We search for the biaxial strain in the (001) plane that sets the mean nearest-neighbour distance of NiCu (P4/mmm) to 2.4457 Å within 0.0030 Å. Each run uses PET-OMat-S in UPET. Calculations are available only at -2.4, -1.6, -0.8 and 0 %.

The initial setting is 0 %. It yields 2.5064 Å.

The result to date is too high. The next step follows from the fact that stretching a crystal usually moves its atoms apart. Setting −0.8 % gives 2.4864 Å.

A linear estimate places the target near −2.43 %. The closest available setting is −2.4 %. The run gives 2.4463 Å.

This is within the tolerance, so no further run is needed.